We want to find the biaxial strain in the (110) plane at which Pd (fcc) has a density of states near the Fermi level of 2.000 states/eV per atom, give or take 0.010 states/eV per atom. To do so, we run calculations with revPBE in FLEUR MaX-R8.1. Before these calculations, each structure was relaxed with another method, PBEsol. Only the following settings can be computed: -3, -2, -1 and 0 %.

At 0 %, the starting point, the result is 2.118 states/eV per atom. The first run already used a setting at one end of the available range, and its result came out too high. That leaves only settings on one side to try, so the next run uses -2 %. It gives 2.003 states/eV per atom. The value now falls within the accepted range around the target, so the search is complete after two runs.